Question: at which strain along [010] under uniaxial stress does the volume per atom of Al2In2AsN3 (Cm) reach 15.35 Å³, within 0.01 Å³? We answer this with PET-OMAD-S calculations in UPET. Only the settings -2.4, -1.2, 0, +1.2 and +2.4 % are available for runs.

We start at +2.4 %. The result is 15.41 Å³.

So far the result is too high. From physics, stretching a crystal usually gives it more volume. The next setting is chosen on the side this points to. +1.2 % gives 15.35 Å³. That is within the tolerance of the target. The search ends here.